This example searches among 11 crystals of space group P1. The goal is a band gap of 4.6 eV, within 0.2 eV. Each run calculates one candidate with PBEsol in SIESTA 5.4.2. Start with what is known. Earlier calculations give the following formation energies for the candidates.

```
candidate,formation energy (eV/atom)
Mg3ZnSi4N8,-1.35
Y2Sc2InN5,-1.73
Ga5InAs5P,-0.30
Pt3Te2Se2S2,-0.33
MgZnSn6O8,-1.40
HfSiCO6,-2.42
ZnCu2SiSe3S,-0.37
Li2AlGaTeSe3,-0.90
ZrHf2Si3N8,-1.45
ZnCu2SnSe3S,-0.33
NaLi3B4O8,-2.40
```

To choose, we look at earlier results for crystals of space group P1. There, a smaller band gap mostly goes with a higher formation energy. First we calculate Mg3ZnSi4N8. This gives 3.8 eV. The value is below the target. The next candidate should have a lower formation energy. We take Y2Sc2InN5, whose formation energy is -1.73 eV/atom. The result is 0.7 eV. For Y2Sc2InN5 the value moved the wrong way. The rule of thumb fails here. The formation energy alone does not decide the result. We continue. We are too low. A crystal with a lower formation energy should help. HfSiCO6 has -2.42 eV/atom and gives 4.5 eV. This crystal is the one we were looking for.